For Ba2CuAuAs2 (P-6m2), which pressure brings the density to 7.542 g/cm³, within 0.040 g/cm³? Each trial is an r2SCAN calculation in GPAW. The available settings are 0, 2, 4, 6 and 8 GPa. There are no runs at any other setting.

Starting point: 0 GPa, which gives 7.089 g/cm³. The value so far is too low. Since pressure raises the density, the next setting to try is 2 GPa, on the side that this points to. It gives 7.329 g/cm³. Draw a straight line through the last two points: it hits the target near 3.8 GPa. We take 4 GPa, the closest setting, and get 7.546 g/cm³. This lies within the tolerance of the target, and the search is done.